We search 10 crystals of space group C2/m for a minimum direct gap of 5.120 eV, with a tolerance of 0.200 eV, calculating one candidate at a time with HSE06@PBE in GPAW 26.7.0. The geometries come from an earlier relaxation with PBE.

The following table gives the known mean atomic mass for each candidate.

\begin{tabular}{lr}
\hline
candidate & mean atomic mass (u) \\
\hline
Ba2TaBiO6 & 76 \\
Pb5SeS4 & 124 \\
NaBiO2 & 66 \\
Si3CO8 & 19 \\
AgPS3 & 47 \\
Li2AlGaO4 & 22 \\
LiHf2BiO6 & 67 \\
Sr4NbAsO8 & 46 \\
Li2As3 & 48 \\
Mg4HfSiO8 & 31 \\
\hline
\end{tabular}

Earlier results for crystals of space group C2/m show that those with a higher mean atomic mass mostly have a smaller minimum direct gap, and we use this to guide the choice.

We start with AgPS3. Its minimum direct gap is calculated to be 2.877 eV. To bring the value up, we pick a crystal with a lower mean atomic mass: Li2AlGaO4, at 22 u. This gives 6.461 eV. The last two results, joined by a straight line, point to a mean atomic mass near 31 u. We therefore try Mg4HfSiO8 (31 u), the nearest remaining candidate, and obtain 5.118 eV. That is within the tolerance, so the search ends here after three runs.